Candidates are taken from 14 crystals that contain oxygen and calculated one by one with SIESTA at the WC level, until one has a density within 0.100 g/cm³ of 6.474 g/cm³.

The following table lists the known mean atomic mass of each candidate.

```
candidate	mean atomic mass (u)
RbO (P-62m)	51
Sr2Pt3O8 (R-3m)	68
W3MoO12 (Pmm2)	52
Y2HfTiO7 (C2/m)	47
LaScTa2O8 (C222)	56
HfTiO4 (I-4m2)	48
YCuO2 (R-3m)	46
SrCa2PbO (P4/mmm)	78
CdO (zinc blende)	64
ZnCdO2 (Pmc2_1)	52
Sc2HfO5 (Cmc2_1)	44
Mg2ZrSnO6 (P4/mmm)	35
Ti2NbSnO8 (Imm2)	36
SiO2 (P6_3/mmc)	20
```

Trend used for selection, valid for crystals that contain oxygen: a higher mean atomic mass usually goes with a higher density, according to earlier results.

Candidate 1: HfTiO4, result 6.364 g/cm³. The value is too low. RbO, whose mean atomic mass is higher at 51 u, is calculated next and gives 4.084 g/cm³. With RbO, the search moved away from the target, showing that mean atomic mass is not all that counts. Since the value is below the target, Sr2Pt3O8 is chosen for its higher mean atomic mass (68 u). Result: 7.962 g/cm³. Fitting a straight line to the last two points gives a mean atomic mass of about 61 u. CdO, at 64 u, is the nearest match left. It yields 6.537 g/cm³. This is the crystal being searched for, and the search ends.